## Screening crystals of three elements for a target band gap

The aim is to find, among 8 crystals of three elements, a crystal whose band gap is within 0.2 eV of 3.7 eV. Each candidate is calculated in turn with HISS+SOC in the unnamed code. Prior to these calculations, the structures were relaxed with HSE06.

For all candidates, the mean atomic mass is known beforehand and listed below.

| candidate | mean atomic mass (u) |
|---|---|
| CaSnO3 (R-3) | 41.36 |
| GaInO3 (P6_3/mmc) | 46.51 |
| GaAlSb2 (I-42d) | 85.06 |
| Ba4P2O (Cmce) | 89.61 |
| NbGaO4 (P2/c) | 37.77 |
| ScInSe2 (R3m) | 79.43 |
| GaAlAs2 (I-42d) | 61.64 |
| CdSiP2 (I-42d) | 50.61 |

For crystals of three elements, earlier results indicate that the band gap is mostly smaller where the mean atomic mass is higher. This guides the choice. CaSnO3 comes first and gives 5.8 eV. The value exceeds the target, so GaAlAs2, with a higher mean atomic mass of 61.64 u, comes next and gives 2.2 eV. A straight line through the last two points gives a mean atomic mass of about 53.19 u. We take CdSiP2, whose mean atomic mass of 50.61 u is nearest among those left, and obtain 2.3 eV. Too low. The next candidate has a lower mean atomic mass: GaInO3, at 46.51 u, gives 4.4 eV. The search stopped without a match. A mean atomic mass between 46.51 u and 50.61 u would be expected from the results and the guiding rule, but no candidate left to try falls in that range. The value closest to it was 4.4 eV, obtained for GaInO3.